At which isotropic strain does the energy above the undeformed crystal of KZnF3 (cubic perovskite) reach 10 meV/atom, within 1 meV/atom? Calculations with PBE in the unnamed plane-wave code answer this. Runs are available only at -3, -2.4, -1.8, -1.2 and −0.6 %.

A first calculation at −0.6 % yields 1 meV/atom. So far the value was too low. The next setting, −1.2 %, lies on the side indicated by the fact that the energy rises as the crystal is deformed further. Its result was 4 meV/atom.

Continuing in the same direction, the next run at −1.8 % gives 10 meV/atom. The target of 10 meV/atom is met within the tolerance, and the search is complete.